**Screening of crystals of four elements for a given minimum direct gap**

The question is which of 11 crystals of four elements has a minimum direct gap of 2.29 eV, within 0.10 eV. The minimum direct gap is calculated for one candidate at a time with LDA in GPAW. The crystal structures had been relaxed with PBE+D3(BJ) beforehand.

The mean atomic mass is already known for each candidate and is listed in the following table.

```json
[
  {"candidate": "LiInNCl", "structure": "R3m", "mean atomic mass (u)": 43},
  {"candidate": "Al2PBrCl2", "structure": "P2/m", "mean atomic mass (u)": 39},
  {"candidate": "Zr2BrN2Cl", "structure": "Pmm2", "mean atomic mass (u)": 54},
  {"candidate": "Mg2SiSe6S", "structure": "R3", "mean atomic mass (u)": 58},
  {"candidate": "ZrHfSi2O8", "structure": "Amm2", "mean atomic mass (u)": 38},
  {"candidate": "Ga6In2Se5S3", "structure": "P3m1", "mean atomic mass (u)": 71},
  {"candidate": "LiGaNCl", "structure": "R3m", "mean atomic mass (u)": 32},
  {"candidate": "LiAsNF", "structure": "R3m", "mean atomic mass (u)": 29},
  {"candidate": "ZrHfSe2S2", "structure": "P3m1", "mean atomic mass (u)": 82},
  {"candidate": "PtSnSe2S2", "structure": "P2/m", "mean atomic mass (u)": 89},
  {"candidate": "LiAlNCl", "structure": "R3m", "mean atomic mass (u)": 21}
]
```

In earlier results for crystals of four elements, the mean atomic masses and minimum direct gaps mostly move in opposite directions: a higher mean atomic mass goes with a smaller minimum direct gap. The search draws on this.

The first crystal taken up is Mg2SiSe6S, and its minimum direct gap is found to be 0.85 eV. To bring the result up, a candidate with a lower mean atomic mass is needed. The next calculation is for LiAsNF, with a mean atomic mass of 29 u, and gives 2.32 eV. The crystal thus meets the target of 2.29 eV, and the search concludes.